Which of the crystals of space group P4/nmm has the wanted density

The task is to find, among 13 crystals of space group P4/nmm, a crystal with a density of 5.70 g/cm³, to within 0.40 g/cm³. Each candidate is calculated separately with PBE in VASP 6.6.1. The following table gives the known mean atomic mass for each candidate.

| candidate | mean atomic mass (u) |
|---|---|
| YCuAs | 75.79 |
| WMo2 | 125.25 |
| InPbN | 112.01 |
| ReSbN | 107.33 |
| ScGaO | 43.56 |
| Sc2Ga5As | 64.18 |
| CO2 | 14.67 |
| CsSb2 | 125.48 |
| AsTe2 | 110.04 |
| HfAu | 187.73 |
| InBi | 161.90 |
| Si2P | 29.05 |
| BiTe | 168.29 |

Earlier results for crystals of space group P4/nmm show that those with a higher mean atomic mass mostly have a higher density. This guides the choice of the next candidate.

The first candidate is ReSbN. Its density comes out as 10.56 g/cm³. The value is too high. ScGaO, with a lower mean atomic mass of 43.56 u, comes next and gives 4.45 g/cm³. A straight line through the last two results puts the target at a mean atomic mass of about 56.61 u. Of those left, Sc2Ga5As comes nearest (64.18 u), and it gives 5.79 g/cm³. With this result the target of 5.70 g/cm³ is met, and the search among the crystals is complete.